**Which pressure gives AlB2PN2 (P-6m2) the wanted volume per atom**

At what pressure does the volume per atom of AlB2PN2 (P-6m2) reach 12.08 Å³, within 0.05 Å³? Calculations with PET-OMat-S+D3(BJ) in UPET 0.3.1 answer this. The choice of setting is limited to 0, 1, 2 and 3 GPa.

The first run, at 0 GPa, gives 12.99 Å³. The last result was too high. The choice of the next setting follows from the fact that pressure lowers the volume per atom. That setting is 2 GPa. It yields 12.32 Å³. The next setting comes from a straight line through the last two runs, which gives about 2.7 GPa. The nearest available choice is 3 GPa. The run there gives 12.05 Å³. That is within the allowed distance from 12.08 Å³. The search is complete.

All runs described above are listed below in the order they were made.

\begin{tabular}{lr}
\hline
pressure (GPa) & volume per atom (Å³) \\
\hline
0 & 12.99 \\
2 & 12.32 \\
3 & 12.05 \\
\hline
\end{tabular}